The search asks which of 11 crystals of space group P-31m has a minimum optical phonon frequency of 124.2 cm⁻¹, within 3.0 cm⁻¹. The minimum optical phonon frequency is calculated with PBE in VASP, one candidate at a time. Earlier calculations supply the volume per atom of the candidates, and the table below gathers these values.

<table>
<tr><th>candidate</th><th>volume per atom (Å³)</th></tr>
<tr><td>HgAs2O6</td><td>12.1</td></tr>
<tr><td>PdAs2O6</td><td>11.0</td></tr>
<tr><td>SrSb2O6</td><td>15.1</td></tr>
<tr><td>CdAs2O6</td><td>11.7</td></tr>
<tr><td>Li2ZrF6</td><td>11.5</td></tr>
<tr><td>Li2SnF6</td><td>11.3</td></tr>
<tr><td>BaSb2O6</td><td>16.4</td></tr>
<tr><td>MnAs2O6</td><td>10.9</td></tr>
<tr><td>Li2HfF6</td><td>11.4</td></tr>
<tr><td>CaSb2O6</td><td>13.9</td></tr>
<tr><td>PbSb2O6</td><td>15.3</td></tr>
</table>

The choice of candidates followed a trend seen in earlier results for crystals of space group P-31m, where a larger volume per atom mostly comes with a lower minimum optical phonon frequency. Calculating PbSb2O6 first yields a minimum optical phonon frequency of 68.7 cm⁻¹. The result is too low. A crystal with a smaller volume per atom is chosen next, namely HgAs2O6, with 12.1 Å³, and the calculation gives 88.8 cm⁻¹. Since the value lies below the target, the search moves to a smaller volume per atom and takes MnAs2O6 (10.9 Å³), which yields 143.4 cm⁻¹. A straight line through the last two results puts the target at a volume per atom of about 11.3 Å³. Of the candidates left, Li2SnF6 comes closest, with 11.3 Å³, and gives 163.1 cm⁻¹. Contrary to the rule of thumb, Li2SnF6 took the value further from the target. The volume per atom evidently does not decide the outcome by itself, and the search goes on. Since the value lies above the target, the search moves to a larger volume per atom and takes CdAs2O6 (11.7 Å³), which yields 122.4 cm⁻¹. With this the search ended, since this crystal meets the target of 124.2 cm⁻¹, after five runs in total.